Finding the pressure that gives K2GaBO4 (F-43m) a chosen volume per atom

At which pressure does K2GaBO4 (F-43m) have a volume per atom of 13.224 Å³, within 0.030 Å³? Calculations with LDA in GPAW provide the answer. It is worth keeping in mind that the runs are limited to a fixed set of settings, namely 0, 2.5, 5 and 7.5 GPa.

We start at 0 GPa and obtain 13.484 Å³.

Our current result is too high. We know from physics that pressure lowers the volume per atom. This points to 2.5 GPa as the next setting, and the calculation gives 13.239 Å³. The result therefore meets the target of 13.224 Å³ within the tolerance, and we end the search.